We screen 15 crystals of space group P3m1 for a maximum zone-centre phonon frequency without LO shift of 302.97 cm⁻¹, allowing 20.00 cm⁻¹, with sequential PET-MAD-S 1.6 calculations in UPET. The following table collects the volume per atom of each candidate as obtained in earlier calculations.

| candidate | volume per atom (Å³) |
|---|---|
| NbGaN2 | 12.29 |
| K2Cd2SbP | 34.80 |
| Na2LiBr2Cl | 22.94 |
| Ge3Sn | 26.14 |
| Cu2GeTe2S | 19.94 |
| ScAl2BP4 | 19.60 |
| CuAuPd2Sn | 17.96 |
| LiCuIBr | 26.58 |
| Ti3Al2RuN2 | 13.02 |
| ZnSnAs2 | 25.46 |
| TiTa5Al2C4 | 13.11 |
| VWCN | 9.67 |
| ZnHgTeSe | 29.02 |
| GaIn2As2P | 25.65 |
| Ge7Pb | 25.29 |

The choice of candidates follows a trend seen in earlier results for crystals of space group P3m1. In these, a larger volume per atom usually comes with a lower maximum zone-centre phonon frequency without LO shift.

The search begins with TiTa5Al2C4, which yields 662.12 cm⁻¹. A larger volume per atom should lower the result, so we calculate ZnSnAs2, with 25.46 Å³, and find 239.27 cm⁻¹. A linear estimate from the last two results places the target near a volume per atom of 23.60 Å³. The nearest remaining candidate, Na2LiBr2Cl with 22.94 Å³, yields 298.98 cm⁻¹. This crystal is therefore the one we look for, and the search ends.